## Biaxial strain in the (001) plane as a control on the mean nearest-neighbour distance of Sn6Te3Se2S (C2/m)

Using LDA in CP2K 2026.2, we searched for the biaxial strain in the (001) plane giving a mean nearest-neighbour distance of 2.9452 Å for Sn6Te3Se2S (C2/m), to within 0.0010 Å. The available runs covered -1, 0, +1 and +2 % and no other settings.

The first run, at 0 %, gave 2.9546 Å. So far the value had been too high. As stretching a crystal usually moves its atoms apart, the search continued at −1 %, where the result was 2.9453 Å. This was within the tolerance, and the search ended after two runs.